The question is which of 10 crystals that contain potassium has a minimum direct gap of 6.3 eV, within 0.2 eV. The minimum direct gap is calculated for one candidate at a time with HSE06 in VASP 6.6.1. Structural relaxation was done beforehand with PBE. Each candidate's mean atomic mass is already available and appears in the table below.

| candidate | mean atomic mass (u) |
|---|---|
| KAgO (half-Heusler) | 54.3 |
| K2Au2I3Br3 (Fmm2) | 109.3 |
| K2PtCl6 (Fm-3m) | 54.0 |
| K2SiF6 (Fm-3m) | 24.5 |
| KNaO (half-Heusler) | 26.0 |
| RbKMn2F6 (Fm-3m) | 34.8 |
| KCl (rock salt) | 37.3 |
| CsKTeCl6 (F-43m) | 56.9 |
| KTaO3 (cubic perovskite) | 53.6 |
| K4NaCl5 (C2/m) | 35.7 |

For crystals that contain potassium, earlier results suggest that a higher mean atomic mass mostly goes with a smaller minimum direct gap, and the choice of candidates follows this.

Starting with KAgO, the minimum direct gap is 0.9 eV. The result is below the target. I turn to a crystal with a lower mean atomic mass, K2SiF6 (24.5 u), which gives 9.5 eV. A linear estimate from the last two results gives a mean atomic mass of about 35.6 u. The closest remaining candidate is K4NaCl5 (35.7 u). Its result is 6.3 eV. So this is the crystal that fits the target of 6.3 eV. The search ends after three runs.